My goal was to find, among 8 crystals of three elements, one whose mean nearest-neighbour distance comes to 2.429 Å within 0.020 Å. I ran PET-OMAD-S calculations in UPET for one candidate at a time.

Here are the candidates with their mean atomic mass, which I had beforehand:

```
candidate,structure,mean atomic mass (u)
HfNb3N4,R-3m,64
TiTa2Si6,C222,64
Sr4SO3,Pm-3m,54
LaAl2B,P6_222,51
TlPbI3,cubic perovskite,158
Ta6AlSb,Pm-3,154
Sc2GaN3,P3m1,34
In2AsP,P2_13,84
```

From what we already know about crystals of three elements, a larger mean nearest-neighbour distance usually comes with a higher mean atomic mass. That guided the next pick.

I started with Sr4SO3, whose mean nearest-neighbour distance came out at 2.702 Å. Too high. Next I took Sc2GaN3, whose mean atomic mass is lower (34 u), and got 2.017 Å. The last two points, on a straight line, suggest a mean atomic mass of about 46 u. Among those left, LaAl2B is nearest with 51 u. It came out at 2.420 Å. That makes this the crystal I was after, matching 2.429 Å closely enough.